Search over biaxial strain in the (0001) plane for a given static permittivity of LuYSe2F2 (R-3m)

The question addressed here is at which biaxial strain in the (0001) plane the static permittivity of LuYSe2F2 (R-3m) comes to 16.15, allowing a deviation of 0.10. Calculations with PBE, run in the unnamed plane-wave code, are used to answer it. Calculations in this data set can be run only at -1.6, -0.8, 0, +0.8 and +1.6 %, and no intermediate settings are available.

Starting at 0 %, the value obtained is 16.77.

Being too high, this first value calls for a second run to find the direction. At −0.8 % the result is 16.22.

As this lies within the tolerance of the target, the search ended at this point.